At which biaxial strain in the (0001) plane does the minimum optical phonon frequency of Mg (hcp) come to 118.53 cm⁻¹, within 3.00 cm⁻¹? Calculations with EAM, performed in LAMMPS 22 Jul 2025, are used to answer this. Only the following settings can be evaluated: -2, -1, 0, +1 and +2 %.

The starting point is -2 %. The result there is 106.49 cm⁻¹. The first run, at the extreme setting, fell short of the target. The search is thus confined to one side, and the next run, at -1 %, gives 118.31 cm⁻¹. This satisfies the tolerance, and the search is concluded.